### GeSe (Pnma): band gap against strain along [010] under uniaxial stress

Aim: find the strain along [010] under uniaxial stress at which GeSe (Pnma) has a band gap of 0.803 eV, within 0.001 eV, using LDA in GPAW 26.7.0. Before these calculations, the crystal structures had been relaxed with r2SCAN+rVV10. Calculations can be done at -1.5, -0.75, 0, +0.75 and +1.5 % and at no other settings.

At 0 %, the first run gives 0.760 eV. That is too low, and one run does not show which way to go, so a second run follows at −0.75 %: 0.699 eV. From the last two runs, a straight line points to about +0.53 %. Running at the nearest setting, +0.75 %, gives 0.803 eV. The target, 0.803 eV, is reached within tolerance, so the search ends here after three runs.